## Adjusting biaxial strain in the (0001) plane to reach a target volume per atom in Al2S3 (R-3c)

For Al2S3 (R-3c), the biaxial strain in the (0001) plane is varied until the volume per atom comes to 18.182 Å³ within 0.080 Å³, with each run calculated by PBE in SIESTA. The available settings are -3, -1.5, 0, +1.5 and +3 %, and runs at settings in between are not possible.

The first run, at +3 %, gives 18.537 Å³. So far the result is too high. It is known that stretching a crystal usually gives it more volume. Following this, the search moves to 0 % and obtains 17.781 Å³. Following a linear estimate from the last two results, the target lies near +1.6 %, so the next run is at +1.5 %. It gives 18.158 Å³. Here the result falls within the tolerance around the target 18.182 Å³, and the search ends.

Below, the runs described in this report are given in the order in which they were performed.

| strain (%) | volume per atom (Å³) |
|---|---|
| 3 | 18.537 |
| 0 | 17.781 |
| 1.5 | 18.158 |